PBE calculations in CP2K 2026.2 are used to identify, among 13 crystals that contain lutetium, a crystal whose effective hole mass equals 0.665 mₑ within 0.100 mₑ. One candidate is calculated at a time.

Earlier calculations provide the band gap of every candidate, and these values are collected below.

```
candidate   structure  band gap (eV)
La2LuYO6       P2_1/c          4.679
LuYS3             R32          2.441
Lu2SO2          P-3m1          3.187
K2LaLuS4         C2/m          2.313
LuScAlBiO6         R3          2.490
Lu2TaPO8           Cm          2.858
LuTaO4          I-4m2          2.562
LaLuTl2S4        C2/m          1.635
LaLuTa2O8          P2          4.066
LuAlBi2O6          R3          2.629
LuTaO4         I4_1md          3.330
LuYSe2F2         R-3m          1.801
LuScO3           P3m1          3.528
```

Among crystals that contain lutetium, a larger effective hole mass has mostly been found together with a larger band gap in earlier work. The selection is guided accordingly. Calculation of the first candidate, La2LuYO6, gives 1.077 mₑ. Since this result is too high, a crystal with a smaller band gap is selected next: LaLuTa2O8, with 4.066 eV, which gives 3.956 mₑ. This result for LaLuTa2O8 runs counter to the rule of thumb, so the band gap cannot be the sole determining factor. The search continues with the remaining candidates. As the result is too high, LuYSe2F2 is calculated next, its band gap of 1.801 eV being smaller. It yields 0.414 mₑ. A larger band gap is sought next because the value is too low, and K2LaLuS4, with a band gap of 2.313 eV, gives 0.614 mₑ. With this value, the target of 0.665 mₑ is reached, and this crystal was taken as the answer after four runs.